The target was a Fermi velocity of 7.58 ×10⁵ m/s for AlNi (CsCl type), within 0.01 ×10⁵ m/s, reached by varying the pressure. The calculations used PBEsol in GPAW. Runs were possible only at 0, 2, 4 and 8 GPa.

The first run, at 0 GPa, gave 7.42 ×10⁵ m/s. Run 1, at the end of the range, fell short of the target. The search therefore continued on the one remaining side with 2 GPa, which gave 7.46 ×10⁵ m/s. A straight line through the last two runs reached the target at about 8.0 GPa. The nearest available setting, 8 GPa, gave 7.58 ×10⁵ m/s. That met the target of 7.58 ×10⁵ m/s within the tolerance, which closed the search.